The question addressed here is which of 11 crystals that contain nickel reaches a degree of spin polarisation near the Fermi level of 22 %, allowing a deviation of 3 %. Candidates were calculated singly with AM05 in Quantum ESPRESSO. The geometries were taken from an earlier relaxation performed with PBEsol.

The following table gives the previously known mean atomic mass for every candidate.

| candidate | mean atomic mass (u) |
|---|---|
| NiPt (P4/mmm) | 126.89 |
| Ni2Pd (P-6m2) | 74.60 |
| FeCo2Ni (P2/m) | 58.10 |
| NiPd (R-3m) | 82.56 |
| Mn4Al5Ni (P4/mmm) | 41.34 |
| La2NiSnO6 (P4/mmm) | 55.12 |
| FeNi3 (Cu3Au type) | 57.98 |
| FeNiPt2 (P2/m) | 126.17 |
| FeNiB2 (Amm2) | 34.04 |
| Co3Ni3Pd (R3) | 65.61 |
| FeNiPd2 (P2/m) | 81.84 |

The selection is guided by earlier results for crystals that contain nickel: in these, a higher mean atomic mass mostly goes with a higher degree of spin polarisation near the Fermi level.

Starting with La2NiSnO6, the result is 10 %.

The next candidate is Co3Ni3Pd, selected for its higher mean atomic mass of 65.61 u, since the previous value was too low. Its result is 72 %.

Linear estimate from the last two results: a mean atomic mass of about 57.15 u. The closest remaining candidate is FeNi3, at 57.98 u. It gives 57 %.

No untried candidate has a mean atomic mass in the range from 55.12 u to 57.98 u, which is where the results so far and the guiding rule place the wanted crystal. The search therefore stops here. The nearest value obtained was 10 %, for La2NiSnO6.